The goal is a minimum direct gap of 3.40 eV, within 0.10 eV, among 8 crystals of space group Pmn2_1. Each candidate is calculated in turn, using PBEsol in VASP 6.6.1. Prior to these calculations, each structure was relaxed using PBE. Below, every candidate appears with its known mean atomic mass.

```
candidate  mean atomic mass (u)
NbVS5                     43.45
ZrTiO4                    33.85
TiSiO4                    23.32
In2SeS                    85.17
Sn2SeS                    87.11
TaNbO5                    50.55
SrCaH4                    21.96
In2TeS                    97.32
```

Among crystals of space group Pmn2_1, a higher mean atomic mass has mostly gone with a smaller minimum direct gap in earlier results, and the search uses this as a guide.

A first run on Sn2SeS yields 0.93 eV. The value lies below the target. Next is TiSiO4, whose mean atomic mass of 23.32 u is lower, and it gives 1.60 eV. Below target, so we choose a lower mean atomic mass. SrCaH4 (21.96 u) gives 3.57 eV. In short, no crystal was found for the target of 3.40 eV after three runs. Judging by the results and the search rule, the mean atomic mass should lie between 21.96 u and 23.32 u, and no candidate left untried lies there. The closest so far is SrCaH4's 3.57 eV.